## Matching a wanted formation energy within crystals of space group Cm that contain carbon: a computational search

Which of 12 crystals of space group Cm that contain carbon has a formation energy of 0.339 eV/atom, within 0.050 eV/atom? We calculate the formation energy one candidate at a time with PBEsol in VASP 6.6.1. We start from the volume per atom of the candidates, as found in earlier calculations.

```
candidate   volume per atom (Å³)
Si3Ge2PbC2                  17.9
TiMoCN                      10.6
HfSi3Ge2C2                  14.5
Si5GeC2                     15.1
Si2GeC3                     12.7
TaNbCN                      10.7
Si8SnC3                     15.5
TaSi5Ge3C3                  15.0
Ta3Al3C5                    11.2
HfTa6NbC4                   13.9
SiSn2C                      21.3
Ta3NbCN3                    13.0
```

Since earlier results for crystals of space group Cm that contain carbon mostly pair a larger volume per atom with a higher formation energy, we choose candidates accordingly. Our first calculation, for HfTa6NbC4, yields -0.645 eV/atom. The result is below the target. Next is Si3Ge2PbC2, with a larger volume per atom of 17.9 Å³, giving 0.326 eV/atom. The search ends here, since this crystal is the one that matches 0.339 eV/atom.